We look among 8 crystals that contain selenium for one whose minimum direct gap equals 0.460 eV to within 0.100 eV. Each candidate in turn receives a PBE+D3(BJ) calculation in SIESTA. The crystal structures used here come from an earlier relaxation with PBE. Before any calculation, we have the mean atomic mass of every candidate, as follows.

| candidate | mean atomic mass (u) |
|---|---|
| Zn2Cd5HgSe8 (P3m1) | 95.32 |
| MgH2SeO5 (C2/c) | 20.59 |
| Sb4Te5Se (Cm) | 120.40 |
| ZnCd2Se3 (I-4m2) | 87.85 |
| CuSbSe2 (Pnma) | 85.81 |
| BeCdTeSe (P3m1) | 82.00 |
| Mg5Se2S3 (R3m) | 37.56 |
| Mg3Cd3SeS5 (P3m1) | 54.12 |

The choice of the next candidate follows a trend seen in earlier results for crystals that contain selenium: a higher mean atomic mass mostly comes with a smaller minimum direct gap. The search starts with Mg5Se2S3. Its minimum direct gap is 2.760 eV. The value lies above the target. We therefore choose ZnCd2Se3, with a higher mean atomic mass of 87.85 u, and obtain 0.779 eV. The last two results, joined by a straight line, point to a mean atomic mass of about 95.95 u. Of the candidates left, Zn2Cd5HgSe8 (95.32 u) comes closest, and its calculation returns 0.311 eV. This search does not reach its target of 0.460 eV. After three runs, the results and the guiding rule confine the mean atomic mass of the wanted crystal to values between 87.85 u and 95.32 u, a range that no untried candidate occupies. The value nearest to it is 0.311 eV, obtained for Zn2Cd5HgSe8.